The 11 candidates are films that contain silicon, and the aim is a work function of 4.1 eV within 0.1 eV. Calculations use LDA in SIESTA, one candidate per run. Earlier calculations give the following values of mean nearest-neighbour distance for the candidates.

| candidate | crystal structure | film | mean nearest-neighbour distance (Å) |
|---|---|---|---|
| Ni3PdSi4(001) | – | 11 Å, Pd at the surface | 2.267 |
| Si3C(11-20) | P3m1 | 11.8 Å | 1.996 |
| TiSiGe(100) | Fdd2 | 6.1 Å | 2.498 |
| Cu3Ag3Si2(100) | – | 7 Å, Ag at the surface | 2.465 |
| CaPd2Si2(100) | I4/mmm | 8.3 Å | 2.497 |
| PdSi(010) | Pnma | 3.5 Å | 2.322 |
| Zr9Ga2Si4(100) | – | 11 Å, Ga at the surface | 2.641 |
| TiNiSi2(100) | – | 8 Å, Ti at the surface | 2.365 |
| Zr9Si4C2(100) | – | 11 Å, C at the surface | 2.396 |
| Ni4Si3Ge(100) | – | 10 Å, Ge at the surface | 2.277 |
| TiTaNi2Si4(100) | – | 8 Å, Ta at the surface | 2.374 |

Earlier results for films that contain silicon show that those with a larger mean nearest-neighbour distance mostly have a smaller work function. This was used to guide the choice.

A first calculation, for Zr9Ga2Si4(100), gives 3.5 eV. To bring the result up, Cu3Ag3Si2(100) is calculated next, with a smaller mean nearest-neighbour distance of 2.465 Å. It gives 4.8 eV. A straight line through the last two points meets the target at a mean nearest-neighbour distance of about 2.560 Å. TiSiGe(100) is taken as nearest, at 2.498 Å, and gives 4.1 eV. This crystal is the one sought, and the search ends.